### Dependence of the density of TiPd (Pmma) on biaxial strain in the (100) plane

The question is at which biaxial strain in the (100) plane the density of TiPd (Pmma) reaches 8.85 g/cm³, within 0.02 g/cm³. Calculations with LDA in the unnamed plane-wave code answer it. Calculations are available only at -1.2, 0, +1.2 and +2.4 %, so the answer must be chosen from these settings.

A first calculation at 0 % yields 8.75 g/cm³.

It is known that stretching a crystal usually lowers its density. The present value is too low, so the search moves to -1.2 % and obtains 8.85 g/cm³. This meets the target of 8.85 g/cm³ within the tolerance, and no further runs are needed.